Matching a wanted volume per atom within a set of crystals that contain tin

Target: a volume per atom of 13.32 Å³, with a tolerance of 0.60 Å³. Candidates: 10 crystals that contain tin. Each is calculated in turn with PBEsol in SIESTA.

Here are the candidates with their known mean atomic masses:

| candidate | mean atomic mass (u) |
|---|---|
| Lu4GeSnTe2 (I-4) | 143.30 |
| ZnSn4Te5 (I4/mmm) | 117.82 |
| CuAg2Sn (Pmn2_1) | 99.50 |
| Li4Sn2SO5 (Cm) | 31.44 |
| ZrSnO4 (C2/m) | 45.66 |
| Si6SnPb (P-42m) | 61.80 |
| GeSn (rock salt) | 95.67 |
| Si2GeSn (Pmm2) | 61.88 |
| Li4InAgSn2 (R-3m) | 60.98 |
| Si2Ge3Sn2C (R3m) | 65.44 |

We choose candidates with one rule in mind: in earlier results for crystals that contain tin, those with a higher mean atomic mass mostly had a larger volume per atom.

For Si6SnPb, the first crystal calculated, the volume per atom is 24.05 Å³.

The value is above the target. A lower mean atomic mass is therefore sought, and Li4Sn2SO5 (31.44 u) is calculated next, giving 13.40 Å³.

This is the crystal we were looking for, so the search ends here.